A search was made for the biaxial strain in the (010) plane at which the product of resistivity and mean free path of PtMo (Pmma) equals 10.123 ×10⁻¹⁶ Ω m² to within 0.020 ×10⁻¹⁶ Ω m², using r2SCAN as implemented in the unnamed code. Calculations are available only at 0, +0.75, +1.5 and +2.25 %, so the search is confined to these settings.

The first calculation, at 0 %, gives 9.749 ×10⁻¹⁶ Ω m².

With the first run placed at one end of the range of settings and its result too low, the remaining candidates all lay on one side, and the following run, at +1.5 %, gave 10.019 ×10⁻¹⁶ Ω m².

Drawing a straight line through the last two points suggests a setting of about +2.08 %. The calculation at +2.25 %, the nearest possible value, gives 10.135 ×10⁻¹⁶ Ω m².

This is close enough to the target of 10.123 ×10⁻¹⁶ Ω m², and the search ended after three runs.

The runs described above are listed in the following table in the order in which they were carried out.

| strain (%) | resistivity × mean free path (×10⁻¹⁶ Ω m²) |
|---|---|
| 0 | 9.749 |
| 1.5 | 10.019 |
| 2.25 | 10.135 |